**Setting the mean nearest-neighbour distance of LuYO3 (P3m1) by varying the biaxial strain in the (0001) plane**

At what biaxial strain in the (0001) plane does the mean nearest-neighbour distance of LuYO3 (P3m1) reach 2.2450 Å, to within 0.0007 Å? We answer this with PET-OMAD-S calculations in UPET. Since calculations could be done at 0, +1.2, +2.4 and +3.6 % only, the question must be answered among these values.

Starting at 0 %, we find 2.2261 Å.

Because stretching a crystal usually moves its atoms apart and the current value is too low, the search moves to +1.2 %. The result there is 2.2372 Å.

A straight line through the last two runs reaches the target at about +2.0 %. The nearest available setting is +2.4 %, which gives 2.2429 Å.

The step helped but was too small, so we continue to +3.6 % and find 2.2446 Å.

The result is therefore acceptable and no further runs are needed.